Finding the pressure that gives KLaTiO4 (P4/nmm) a target lattice parameter c

Which pressure gives KLaTiO4 (P4/nmm) a lattice parameter c of 13.3605 Å, to within 0.0200 Å? Runs with PET-OMat-S in UPET settle the question. For this task, you pick your runs from 0, 2.5, 5 and 7.5 GPa and from nothing else.

The search begins at 7.5 GPa, which gives 13.2565 Å.
The current value is too low. From physics we know that pressure usually shortens the lattice parameters, so 2.5 GPa is the sensible next choice. It yields 13.5072 Å.
A straight line through the two latest points meets the target at roughly 5.4 GPa. At 5 GPa, the nearest setting, the result is 13.3699 Å.
This lies within the tolerance, so the search stops.

The following table gathers the runs described above, in the order in which they ran.

| pressure (GPa) | c (Å) |
|---|---|
| 7.5 | 13.2565 |
| 2.5 | 13.5072 |
| 5 | 13.3699 |